This search looked for a crystal among 12 crystals that contain magnesium whose density was 1.467 g/cm³ to within 0.060 g/cm³. Each candidate was calculated separately with MACE-MPA-0+D3(BJ) in MACE 0.3.16. For each candidate, the mean atomic mass was known beforehand:

```
candidate    structure  mean atomic mass (u)
Mg3Zn2CdTe6       P3m1                    90
Mg3Zn3SeO5         R32                    36
Mg4Zn3O7          Imm2                    29
Mg2Zn3Cd3O8         Pm                    44
Mg2Zn3O5         I-4m2                    32
MgZn4Te5           R3m                    92
MgBeHg2S4         P3m1                    70
MgSiN2            R-3m                    20
MgH2            rutile                     9
MgZrAl2O6       P4/mmm                    27
Mg4HfSiO8        F-43m                    31
MgZn2Sn3O6          Pm                    51
```

Earlier results for crystals that contain magnesium showed that those with a higher mean atomic mass mostly had a higher density. This guided the choice of candidates.

1. Starting with MgZn4Te5, the result was 5.195 g/cm³.
2. The value was too high. The search moved to a lower mean atomic mass with MgH2 (9 u), which gave 1.501 g/cm³.

This crystal met the tolerance, and the search ended with it. In total, two runs were made.